Ti2SiGe (Pmmm): finding the right biaxial strain in the (001) plane for a target volume per atom

Take Ti2SiGe (Pmmm). Which biaxial strain in the (001) plane gives it a volume per atom of 14.84 Å³, to within 0.01 Å³? We'll find out by running PBEsol in SIESTA. Runs are possible at -1.5, -1, -0.5 and 0 %. That's the full list.

At 0 %, the result is 15.02 Å³. That's our starting point. The last value was too high. We know stretching a crystal usually gives it more volume. That tells us the side to search. −1 % is next, and it gives 14.90 Å³. A linear estimate from the last two runs says about −1.50 %. Closest available is −1.5 %. It gives 14.84 Å³. That is inside the tolerance. We end the search after three runs.

Let's put all the runs in one table, first to last.

| strain (%) | volume per atom (Å³) |
|---|---|
| 0 | 15.02 |
| −1 | 14.90 |
| −1.5 | 14.84 |